**Search over biaxial strain in the (0001) plane for the density of Si2Ge (P-3m1)**

Question: at which biaxial strain in the (0001) plane does the density of Si2Ge (P-3m1) reach 3.33 g/cm³, within 0.01 g/cm³? The answer is obtained from PBEsol calculations in GPAW. Calculations are available only at 0, +1.2, +2.4 and +3.6 %.

The search begins at +2.4 % with a result of 3.27 g/cm³.

The result is too low. The next setting, +1.2 %, was taken on the side indicated by the fact that stretching a crystal usually lowers its density. It gave 3.33 g/cm³. The deviation from the target 3.33 g/cm³ is within the tolerance, so the search stops here.